This search determines which of 13 films with (11-20) faces reaches a surface energy of 0.843 J/m² within 0.070 J/m². The surface energy is obtained with LDA in VASP, for one candidate per run.

The candidates and their mean nearest-neighbour distance, as obtained in earlier calculations:

| candidate | crystal structure | film | mean nearest-neighbour distance (Å) |
|---|---|---|---|
| VTl2CS(11-20) | P-6m2 | 3.4 Å | 2.271 |
| Sc2InN3(11-20) | P3m1 | 3.4 Å | 1.986 |
| Al2BiAs(11-20) | R3m | 6.3 Å | 2.513 |
| GaInSb2(11-20) | R3m | 8.9 Å | 2.664 |
| InGaZnO4(11-20) | R3m | 4.9 Å | 1.918 |
| SiPbC2(11-20) | P3m1 | 5.1 Å | 1.840 |
| ZnTe(11-20) | wurtzite | 8.5 Å | 2.554 |
| HfNbN2(11-20) | P-3m1 | 4.5 Å | 2.037 |
| Mg4Se3S(11-20) | R3m | 10.3 Å | 2.460 |
| InAlN2(11-20) | R-3m | 9.2 Å | 2.016 |
| ScAlN2(11-20) | P-6m2 | 7.0 Å | 1.945 |
| AlInO3(11-20) | R3c | 5.1 Å | 1.897 |
| CdHgAsI(11-20) | R3m | 8.9 Å | 2.605 |

In earlier results for films with (11-20) faces, crystals with a larger mean nearest-neighbour distance mostly had a lower surface energy, and this is used to direct the search.

Candidate 1: HfNbN2(11-20). Calculated surface energy: 2.957 J/m². Since the value exceeds the target, the search moves to a larger mean nearest-neighbour distance. CdHgAsI(11-20), at 2.605 Å, gives 0.216 J/m². Linear estimate: target at mean nearest-neighbour distance ≈ 2.475 Å. Nearest remaining candidate: Mg4Se3S(11-20), mean nearest-neighbour distance 2.460 Å. Result: 0.602 J/m². Assuming a linear relation between the last two points gives 2.369 Å. The remaining candidate closest to this in mean nearest-neighbour distance is VTl2CS(11-20) (2.271 Å). Its value is 0.817 J/m². This crystal is the one sought, and the search ends.